## Finding the strain along [110] under uniaxial stress that gives ScInN2 (P4/mmm) a target minimum direct gap

The search looks for the strain along [110] under uniaxial stress that brings the minimum direct gap of ScInN2 (P4/mmm) to 0.660 eV within 0.007 eV, using PBE calculations in GPAW. Runs are possible only at 0, +1.2, +2.4 and +3.6 %.

The search starts at 0 % with a result of 0.754 eV.

Result of the first run, at the edge of the range: too high. The search therefore moves to the only side left and runs +2.4 %, obtaining 0.662 eV.

The tolerance is met, which completes the search after two runs.